Screening crystals of space group Cm that contain phosphorus for a specified minimum optical phonon frequency

A crystal with a minimum optical phonon frequency of 63.57 cm⁻¹, within 3.00 cm⁻¹, was sought among 11 crystals of space group Cm that contain phosphorus. The minimum optical phonon frequency was calculated for one candidate after another with PET-OMat-S in UPET.

For each candidate the bulk modulus was known beforehand from earlier calculations, as shown in the following table.

```
candidate       bulk modulus (GPa)
Al5AsP3N                     86.16
InB4P5                      123.41
AlIn2As2P                    57.02
AlB4P5                      126.70
Al5GaP5N                     86.99
GaB4P5                      128.30
AlGa4InP6                    72.38
Al3In3As4P2                  60.46
TaNb5As3P3                  175.55
Al5In3Bi2Sb4P2               45.49
Al5As3P2                     72.62
```

The candidates were chosen with the help of earlier results for crystals of space group Cm that contain phosphorus, in which a higher bulk modulus mostly goes together with a higher minimum optical phonon frequency.

The first candidate taken was Al3In3As4P2, and its minimum optical phonon frequency came out as 46.92 cm⁻¹. To bring the result up, Al5GaP5N was taken next, as its bulk modulus of 86.99 GPa is higher. It gave 101.54 cm⁻¹. A linear estimate from the last two results places the target at a bulk modulus of about 68.55 GPa. The nearest remaining candidate is AlGa4InP6, at 72.38 GPa, which gave 56.07 cm⁻¹. By a linear estimate through the last two results, the target lies at a bulk modulus of about 74.79 GPa. Among the remaining candidates, Al5As3P2 is closest, at 72.62 GPa, and gave 83.50 cm⁻¹. The search has been stopped without a match. From the results so far and the rule that guided the search, the wanted crystal should have a bulk modulus between 72.38 GPa and 72.62 GPa, but none of the untried candidates falls in that range. The closest result was that of AlGa4InP6, with 56.07 cm⁻¹.